Calculations with PET-OMat-S in UPET seek the biaxial strain in the (010) plane at which the volume per atom of Gd3RuO7 (Cmcm) equals 13.28 Å³, within 0.02 Å³. Runs can be made at -2.25, -1.5, -0.75 and 0 % only.

The search starts at 0 %. This gives 13.38 Å³. The result so far was too high. Since stretching a crystal usually gives it more volume, the next run used -1.5 %. It gave 13.16 Å³. A straight line through the last two runs reaches the target at about -0.68 %. The nearest available setting is -0.75 %. It gives 13.27 Å³. The value is within the tolerance of the target, so the search stopped.